Here's the question: at which shear strain between [110] and [001] does the mean nearest-neighbour distance of C (diamond) reach 1.5296 Å, to within 0.0020 Å? We answer it with LCBOP calculations in LAMMPS 22 Jul 2025. The runs available to us cover 0, +1.5, +3 and +4.5 %, and nothing in between.

Starting with 0 %, the result is 1.5438 Å. Look at where we started: an end of the range, and the value was already too high. Only one direction is left, so we go to +3 %, which gives 1.5203 Å.

If the change were linear, the target would be at about +1.8 %. Nearest to that is +1.5 %, and the run there gives 1.5305 Å. That is within the tolerance, so we stop.

To keep track, the table below lists every run in the order we made them.

```
strain (%),mean nearest-neighbour distance (Å)
0,1.5438
3,1.5203
1.5,1.5305
```